In this example, the question is at which share of Si replaced by Sn the formation energy of Si3N4 (P6_3/m) reaches -1.0902 eV/atom, within 0.0700 eV/atom. To answer it, we run calculations with PBEsol in VASP. You cannot pick any value you like here. Runs are possible at 0, 16.7, 83.3 and 100 %, and at no other settings.

Our first try is at 0 %, and it gives -1.2617 eV/atom. With the first run at the end of the range and its value too low, the settings on one side are all that is left. The run with 16.7 % gives -0.9317 eV/atom. Here no available setting hits the target. Between 0 % and 16.7 %, two neighbours, the results fall on either side of -1.0902 eV/atom, and both miss the tolerance. The nearest result comes from 16.7 %: -0.9317 eV/atom. A straight-line estimate puts the target at about 9 %.